Setting the strain along [111] under uniaxial stress for a target uniaxial stress in C (diamond)

For C (diamond), the goal is a uniaxial stress of 15.62 GPa, with a tolerance of 3.00 GPa. The setting to vary is the strain along [111] under uniaxial stress, and each run is a PBEsol calculation in Quantum ESPRESSO 7.5. The available runs cover -2.4, -1.2, +1.2 and +2.4 % and nothing in between.

The first run, at +2.4 %, gives 26.93 GPa. So far the result is too high, and more stretching needs more tensile stress. That points the search toward +1.2 %, where the value becomes 13.99 GPa. This lies close enough to the target to end the search. Exactly 15.62 GPa would lie at about +1.35 %, judging by interpolation between the runs.